To find the volume per atom at which Zn (fcc) has a pressure of 11.0 GPa, within 0.4 GPa, a series of RPBE calculations was run in VASP. Runs can be performed at 13.982, 14.618, 15.17 and 15.254 Å³, and at no settings in between.

At 15.254 Å³, the first calculation gives a value of 2.9 GPa. At this point the result is too low. It is known that a smaller volume means a higher pressure. This points the search toward 14.618 Å³, where the value is 6.3 GPa. From the last two runs, a linear estimate puts the target at about 13.739 Å³. The closest setting available is 13.982 Å³, and there the result is 10.9 GPa. That value is close enough to the target of 11.0 GPa, and no further runs are needed.

The following table gathers every run from the preceding description, in chronological order.

```
volume per atom (Å³),pressure (GPa)
15.254,2.9
14.618,6.3
13.982,10.9
```